We look for the biaxial strain in the (0001) plane that gives NbMnFe4 (P-6m2) a density of 7.90 g/cm³, within 0.02 g/cm³, using PBE calculations in VASP. The available runs cover 0, +1, +2 and +3 % and nothing in between.

At 0 %, the first calculation yields 8.09 g/cm³. The value so far is too high. Since stretching a crystal usually lowers its density, the next setting to try is +1 %, which gives 7.97 g/cm³.

A linear estimate from the last two results points to about +1.6 %. We run the nearest available setting, +2 %, and get 7.85 g/cm³. The result for +1 % and the result for +2 % lie on either side of 7.90 g/cm³, and these two settings are neighbours, so nothing in between is available. Neither value is within the tolerance. The closest is 7.85 g/cm³, obtained with +2 %, and a straight line between the two results reaches the target at about +1.6 %.